Which of 8 crystals that contain magnesium has a maximum zone-centre phonon frequency without LO shift of 345 cm⁻¹ within 20 cm⁻¹ is determined by WC calculations in GPAW, one candidate at a time. From earlier calculations, the candidates have the following volumes per atom.

| candidate | structure | volume per atom (Å³) |
|---|---|---|
| MgMn | CsCl type | 15.6 |
| MgAg | CsCl type | 17.8 |
| MgIn | CsCl type | 22.6 |
| LiMg | CsCl type | 20.2 |
| Ca2MgSbN | P4/mmm | 20.3 |
| MgTiO3 | cubic perovskite | 11.0 |
| Ca2MgAsN | P4/mmm | 18.9 |
| MgSnN2 | P3m1 | 14.0 |

Among crystals that contain magnesium, a larger volume per atom has mostly gone with a lower maximum zone-centre phonon frequency without LO shift in earlier results. The search uses this as a guide. Ca2MgAsN comes first and gives 545 cm⁻¹. This is too high, so a crystal with a larger volume per atom is next: MgIn, at 22.6 Å³. It gives 173 cm⁻¹. A linear estimate from the last two results gives a volume per atom of about 20.9 Å³. The closest remaining candidate, Ca2MgSbN at 20.3 Å³, yields 448 cm⁻¹. Of the values computed in three runs, the one for Ca2MgSbN (448 cm⁻¹) came closest. By those results and the search rule, the wanted crystal should have a volume per atom between 20.3 Å³ and 22.6 Å³. No untried candidate falls there, so the search ends without a result.